The share of As replaced by P is varied until the Debye temperature of AlGaIn2As4 (Pmm2) lies within 4.00 K of 278.66 K. The Debye temperature is obtained with PBE in VASP. Only the settings 0, 25, 50, 75 and 100 % are available for calculation.

The first run, at 25 %, gives 297.77 K. This value is too high. One run does not show which way to move, so a second run is made at 0 %. It gives 277.82 K. This is within the tolerance. The search is complete. Interpolation between the runs puts exactly 278.66 K at about 1.1 %.